### The Debye temperature of CdS (zinc blende) as a function of share of Cd replaced by Zn

At which share of Cd replaced by Zn does the Debye temperature of CdS (zinc blende) reach 217 K, within 7 K? We answered this with calculations using PBEsol in VASP 6.6.1. The available runs are restricted to 0, 25, 50, 75 and 100 %, and intermediate settings were not computed.

At 100 %, the starting point, the result is 356 K. With the first run at an extreme setting giving too high a value, there was only one way to go, and 50 % was run next, giving 276 K. The change was in the right direction but too small, and the next run, at 0 %, goes further. It gives 218 K. This lies within the tolerance around the target of 217 K, so the search ends after three runs.